Using PBE in CP2K, we search for the strain along [001] under uniaxial stress that gives TaO2F (P4/mmm) a density of 6.54 g/cm³, within 0.01 g/cm³. At settings other than -3.6, -2.4, -1.2 and 0 %, no runs could be done.

A first run at −1.2 % results in 6.42 g/cm³. Up to this point the value was too low. It is known that stretching a crystal usually lowers its density, so the search moved to −2.4 % and obtained 6.49 g/cm³. A linear estimate from the last two runs puts the target at about −3.3 %, so the next run is at −3.6 %, the nearest setting available. It gives 6.56 g/cm³. The target of 6.54 g/cm³ lies between the results for −3.6 % and −2.4 %, which are neighbours among the available settings. Neither result is within the tolerance, so the search found no matching setting. The nearest is −3.6 % at 6.56 g/cm³, and linear interpolation puts the target at about −3.3 %.